The task is to find the pressure at which SiO2 (P3_221) has a density of 2.47 g/cm³, to within 0.04 g/cm³. Calculations with PBEsol, run in the unnamed code, are used for this. For this question, the available settings are -2, -1, 0, 0.9, 2.1, 4.5, 9, 22.5 and 30 GPa only.

The first run, at 22.5 GPa, gives 3.55 g/cm³. The value so far is too high. Since pressure raises the density, the next setting is 4.5 GPa, which gives 2.88 g/cm³. A straight line through the last two points puts the target near −6.51 GPa. We run at −2 GPa, the nearest available setting, and obtain 2.39 g/cm³. The last two results, joined by a straight line, meet the target at about −0.94 GPa. At −1 GPa, the available setting closest to this, the result is 2.50 g/cm³. This meets the target of 2.47 g/cm³ within the tolerance. The search is complete.

The table that follows summarizes every run above, ordered as performed.

<table>
<tr><th>pressure (GPa)</th><th>density (g/cm³)</th></tr>
<tr><td>22.5</td><td>3.55</td></tr>
<tr><td>4.5</td><td>2.88</td></tr>
<tr><td>−2</td><td>2.39</td></tr>
<tr><td>−1</td><td>2.50</td></tr>
</table>